# Band gap of NaInCl4 (R-3m) as a function of pressure

This entry determines the pressure at which NaInCl4 (R-3m) attains a band gap of 1.71 eV, within a tolerance of 0.02 eV. The calculations use LDA and were run in GPAW 26.7.0. All structures used here were first relaxed with PBEsol. Calculations can be performed only at the following settings: 0, 1.5, 3 and 4.5 GPa.

The search begins at 0 GPa, where the value obtained is 1.59 eV. The next run uses 3 GPa and gives 1.81 eV. It was chosen because the first run, at a setting at one end of the range, had given a value that was too low, which left only settings on one side. On a linear estimate from the preceding two runs, the target should be met near 1.6 GPa. The next run is at 1.5 GPa, the nearest setting available, and gives 1.71 eV. The result is thus close enough to the target, and the search is complete after three runs.